The share of Ti replaced by V is varied for TiS2 (rutile). The aim is a density of states near the Fermi level of 0.340 states/eV per atom, with a tolerance of 0.030 states/eV per atom. The unnamed code computes each run with r2SCAN. The search is limited to the settings 0, 25, 50, 75 and 100 %.

The first run is at 75 %. It gives 0.658 states/eV per atom. The value lies above the target. The direction is not yet known. So we try 25 %, which gives 0.337 states/eV per atom. The result is close enough to 0.340 states/eV per atom. No further run is needed.